This search looks for the strain along [11-20] under uniaxial stress that brings the minimum direct gap of Ga8TeSe7 (P3m1) to 0.52 eV (tolerance 0.01 eV). Calculations use vdW-DF-C09 in SIESTA 5.4.2. All geometries had been relaxed with PBE+D3(BJ) before this step. The available settings are limited to 0, +0.5, +1 and +1.5 %, and the answer must be sought among these.

Starting point +1.5 %, result 0.43 eV. First run was at the edge of the available settings, and the value fell short. That leaves only settings on one side to try. Running +0.5 % next: 0.49 eV. Going by a linear estimate, about 0.00 %. The nearest setting is 0 %, giving 0.52 eV. That is within the tolerance, so the search stops here after three runs.